Which of 14 crystals of space group R-3m has a density of 7.69 g/cm³, within 0.20 g/cm³? Candidates are calculated one after another with PBEsol in Quantum ESPRESSO 7.5.

Known values of mean atomic mass for all candidates are listed below.

```
candidate   mean atomic mass (u)
KScS2                         37
Sc2AlGa2N5                    33
KCu3O2                        44
Al3Co2                        40
Li3Fe3PtO8                    34
CoAg                          83
AlIn3N4                       53
Mn3Fe4                        55
InTlS2                        96
TiMoN2                        43
Y2ScGaN4                      44
FeRuSi4                       45
MgS2                          29
Zr6NbN7                       53
```

Among crystals of space group R-3m, a higher mean atomic mass has mostly gone with a higher density in earlier results, and the search uses this to choose.

The search opens with TiMoN2, whose density comes out as 7.48 g/cm³.

Since the result falls short of the target, KCu3O2 follows, its mean atomic mass being higher at 44 u. The result is 4.49 g/cm³.

Contrary to the rule of thumb, KCu3O2 lands further from the target. Other factors besides mean atomic mass play a part. Since the result falls short of the target, CoAg follows, its mean atomic mass being higher at 83 u. The result is 10.08 g/cm³.

Since the result exceeds the target, Mn3Fe4 follows, its mean atomic mass being lower at 55 u. The result is 8.59 g/cm³.

Too high a value calls for a lower mean atomic mass. The candidate FeRuSi4, with 45 u, is calculated next and gives 5.45 g/cm³.

With the result too low, AlIn3N4 is chosen for its higher mean atomic mass of 53 u. It returns 7.75 g/cm³.

Here the crystal that was looked for is found, and no further candidates are needed.